The task is to find, among 9 crystals of space group I4/mcm, a crystal whose band gap is 1.37 eV within 0.10 eV. The calculations use mBJ in VASP. They are done one candidate at a time. The atomic positions and cells had already been relaxed with PBEsol. Each candidate's mean atomic mass is known in advance, as follows:

```
candidate  mean atomic mass (u)
LuTlTe2                   158.6
SrSnO3                     50.9
AlTlSe2                    97.3
MgSnO3                     38.2
SrTaNO2                    62.9
RbLuTe2                   128.9
SrZrO3                     45.4
SrTiO3                     36.7
SrHfO3                     62.8
```

The trend holds within crystals of space group I4/mcm. Earlier results link a higher mean atomic mass to a smaller band gap in most cases. So the mean atomic mass guides the choice.

The first candidate is SrHfO3. Its band gap comes out as 5.66 eV.

Too high. The next choice is LuTlTe2, whose mean atomic mass is higher, at 158.6 u. Its result is 1.31 eV.

This crystal is the one sought. The search took two runs.